Target lattice parameter a for Si2GeO6 (C2): a search over share of O replaced by N

I search for the share of O replaced by N that brings the lattice parameter a of Si2GeO6 (C2) to 8.8056 Å ± 0.0020 Å, calculating with PBE in the unnamed plane-wave code. I can run calculations only at the following settings: 0, 2.78, 4.17 and 16.67 %.

The first run, at 4.17 %, gives 8.8189 Å.
This is too high. A single run does not tell me the direction, so I add a run at 16.67 % and get 8.8491 Å.
Since the last step went the wrong way, the next run is at 2.78 %. The result is 8.8134 Å.
Right direction, but too short a step. I continue to 0 % and get 8.8056 Å.
That is within the tolerance, so the search ends here.